**On the choice of pressure for a given lattice parameter a of Ga4Mo (Immm)**

The aim is to find the pressure at which the lattice parameter a of Ga4Mo (Immm) reaches 3.7893 Å, within 0.0060 Å. This is determined by a series of PBEsol calculations in VASP 6.6.1. Within this study, a crystal can be evaluated at 0, 2, 4 and 8 GPa only.

The first run, at 0 GPa, gives 3.8523 Å.

So far the value is too high. It is known that pressure usually shortens the lattice parameters. The search therefore moves to 4 GPa, and the result is 3.7922 Å.

This agrees with the target of 3.7893 Å within the tolerance, and the search ends after two runs.